### A search of crystals that contain nitrogen for a specified electronic permittivity

We sought, among 14 crystals that contain nitrogen, a crystal with an electronic permittivity of 4.7 to within 0.1. Candidates were calculated one after another with PBEsol using Quantum ESPRESSO. For each candidate, the band gap is already available from earlier calculations and is given in the table below.

| candidate | structure | band gap (eV) |
|---|---|---|
| Ga3AlN4 | Amm2 | 2.22 |
| YAl2InN4 | P3m1 | 1.30 |
| MgSiN2 | R-3m | 4.26 |
| AlGa2N3 | I-4m2 | 2.39 |
| CaBe2N2 | P-3m1 | 1.85 |
| AlN | zinc blende | 3.19 |
| Sr2SiCN4 | C2/m | 1.49 |
| Sc2AlInN4 | Cm | 1.28 |
| MgGa2GeN4 | I-4 | 1.97 |
| MgGeN2 | R-3m | 2.37 |
| CaHfN2 | P4/nmm | 1.79 |
| Sr2BN2Cl | R-3m | 2.42 |
| Si5GeN8 | I-4 | 3.59 |
| Be2CdN2 | P-3m1 | 1.32 |

Among crystals that contain nitrogen, a larger band gap has mostly been found together with a lower electronic permittivity in earlier results, and the selection of candidates was guided accordingly.

1. For AlGa2N3, the first candidate, the calculation yields 5.4.
2. With the value above the target, the search moved to AlN, a crystal with a larger band gap (3.19 eV), which gives 4.6.

The result lies within the tolerance, and this crystal is therefore the one sought.